Calculations with PBE, run in VASP 6.6.1, were set up to find the pressure at which the mean nearest-neighbour distance of Co2NiSi6 (Immm) reached 2.280 Å, give or take 0.004 Å. Only a fixed set of settings was available for the simulations: 0, 5, 10, 15 and 20 GPa.

The search began at 0 GPa, which gave 2.317 Å.

The value so far was too high. Since pressure usually brings the atoms closer together, the next run used 5 GPa, which gave 2.296 Å.

According to a linear estimate from the last two points, the target lay at about 8.8 GPa. The run at 10 GPa, the nearest setting, gave 2.278 Å.

With that, the target of 2.280 Å was met, and the search stopped.